Calculations with PET-MAD-S 1.6+D3(BJ) in UPET 0.3.1 were run on one candidate at a time to find which of 11 crystals that contain nitrogen had a shear modulus of 75.8 GPa, within 4.0 GPa.

Earlier calculations had already given volume per atom for every candidate. These values are listed below.

```
candidate,structure,volume per atom (Å³)
Y2ScInN4,I-4m2,13.3
Sc4AlGaN6,Pmmm,10.4
BiSbN2F2,C2/c,14.5
Al3GaP2N2,Cmc2_1,14.8
Sc2AlIn3N6,Cm,14.2
YSc2AlN4,P2/m,11.4
Sc5AlIn2N8,P2,11.1
B2PN,Pmc2_1,8.6
Sr2NbInN4,C2/m,13.9
YAlGaN3,Cm,12.7
Al3GaIn2N6,Cm,12.0
```

The choice was guided by earlier results for crystals that contain nitrogen: in most of them, a larger volume per atom came with a lower shear modulus.

Starting with Sr2NbInN4, the result was 92.9 GPa.

Being too high, the value called for a crystal with a larger volume per atom. Al3GaP2N2, at 14.8 Å³, was chosen and gave 73.4 GPa.

With a result within the tolerance around the target of 75.8 GPa, this crystal was taken as the match after two runs.